## Finding the shear strain between [1-100] and [11-20] at which Al (hcp) reaches a set mean nearest-neighbour distance

Aim: find the shear strain between [1-100] and [11-20] at which the mean nearest-neighbour distance of Al (hcp) reaches 2.7688 Å, within 0.0030 Å. Calculations with LDA in CP2K 2026.2 answer this. Calculations can be done at 0, +1.5, +3 and +4.5 % and at no other setting.

Start at 0 %. The run gives 2.8055 Å. The first run used a setting at one end of the range. Its value was too high. Only settings on one side remain. The next run uses +3 %. It gives 2.7695 Å. The target 2.7688 Å is met within the tolerance. The search ends here.